At what thickness of a film with (11-20) faces does the mean nearest-neighbour distance of TiS (WC type) reach 2.4434 Å, within 0.0008 Å? We answer this with SevenNet-l3i5 calculations in SevenNet. Pick from 6.5, 8.2, 9.8 and 11.4 Å. Those are the only settings we can run.

The first run, at 11.4 Å, gives 2.4606 Å. Since the first setting was at the end of the list and gave a value that is too high, the remaining settings all lie on one side. We take 8.2 Å. The result is 2.4532 Å. Right direction, not far enough. We continue to 6.5 Å and get 2.4440 Å. That falls within the tolerance. We are done after three runs.

Here are all the runs from above, in the order in which they were done.

```
thickness (Å)  mean nearest-neighbour distance (Å)
11.4                                        2.4606
8.2                                         2.4532
6.5                                         2.4440
```